**Target ionisation energy within a group of films that contain potassium**

Question: which of 12 films that contain potassium has an ionisation energy of 7.0 eV, within 0.2 eV? The ionisation energy is calculated with PBE0@PBE in GPAW, one candidate at a time. Before these calculations, all structures had been relaxed with r2SCAN. Band gap for each candidate, from earlier calculations:

| candidate | crystal structure | film | band gap (eV) |
|---|---|---|---|
| KClO3(010) | P2_1/m | 11.2 Å | 7.618 |
| KNO3(11-20) | R3m | 5.5 Å | 6.338 |
| K4HgP2(11-20) | R-3m | 5.6 Å | 1.778 |
| RbK2Cl3(010) | Immm | 12.7 Å | 6.872 |
| K2HBrO(100) | P2_1/m | 12.6 Å | 5.670 |
| KHF2(100) | I4/mcm | 11.2 Å | 9.761 |
| KCl(110) | CsCl type | 13.2 Å | 6.270 |
| KBiS2(11-20) | R-3m | 6.1 Å | 2.041 |
| KInS2(11-20) | R-3m | 5.9 Å | 3.438 |
| KHgS(001) | C2/m | 7.1 Å | 2.451 |
| K2Zn6O7(100) | P4_2/mnm | 10.8 Å | 3.514 |
| KSbS2(001) | C2/c | 5.8 Å | 2.895 |

In earlier data on films that contain potassium, candidates whose band gap is larger mostly also have an ionisation energy that is higher. The next pick relies on this.

The search starts with KHgS(001). The result is 3.9 eV.

Too low. Next is a crystal with a larger band gap, KNO3(11-20) at 6.338 eV. Result: 8.0 eV.

A straight line through the last two results puts the target at a band gap of about 5.390 eV. Of the candidates left, K2HBrO(100) comes nearest, with 5.670 eV. It gives 6.2 eV.

Linear estimate: a band gap of about 5.967 eV. Nearest remaining candidate: KCl(110), with 6.270 eV. Result: 7.0 eV.

This crystal meets the target. Done.